At what strain along [100] under uniaxial stress is the volume per atom of TaMnFe (Amm2) equal to 12.75 Å³, within 0.01 Å³? We settle this with PET-OMat-S calculations in UPET 0.3.1. Keep in mind that the runs are limited to -3, -2, -1 and 0 %.

We start at 0 % and get 12.88 Å³. The current value is too high. From physics, stretching a crystal usually gives it more volume, so the search moves on to -2 %. The result is 12.79 Å³.

A straight line through the last two runs reaches the target at about -2.9 %. The nearest available setting is -3 %, and it gives 12.76 Å³. That is within the tolerance, so the search ends here after three runs.